Worked example: choosing from crystals that contain titanium by volume per atom

Worked exercise: from a list of 13 crystals that contain titanium, identify one with a volume per atom of 12.8 Å³, give or take 0.3 Å³. The calculations use PBE in VASP 6.6.1 and are done one by one. We start from the following table, which gives the known mean atomic mass of each candidate.

```
candidate	mean atomic mass (u)
Zr2Ti2Si3Ge (Pm)	54
ZrTiO4 (P4/nbm)	34
Zr5TiCr4Ga6 (Amm2)	71
Zr3Ti4TaSi8 (Pmm2)	54
Mg2TiGeO6 (R3)	27
TiCoNiSi6 (I4mm)	37
TiZnO3 (R-3)	32
TiNbVN3 (C2/m)	39
Ti2GeC (P6_3/mmc)	45
Hf3TiC4 (Cmmm)	79
Sr2HfTiO6 (P4/mmm)	50
Zr3Ti3WN7 (Cm)	50
TiPd (CsCl type)	77
```

For crystals that contain titanium, earlier results indicate that the volume per atom is mostly larger where the mean atomic mass is higher. We let this steer the search.

The search opens with TiCoNiSi6, which gives 14.3 Å³. That is too high, so we turn to a crystal with a lower mean atomic mass: Mg2TiGeO6, whose mean atomic mass is 27 u. It gives 10.3 Å³. Since the value is too low, we choose ZrTiO4, with a higher mean atomic mass of 34 u, and obtain 10.8 Å³. The search closes without a result. Both the rule used to choose candidates and the values computed so far point to a mean atomic mass in the interval from 34 u to 37 u, and no candidate left untested lies in it. Of the crystals examined, TiCoNiSi6 came closest, at 14.3 Å³.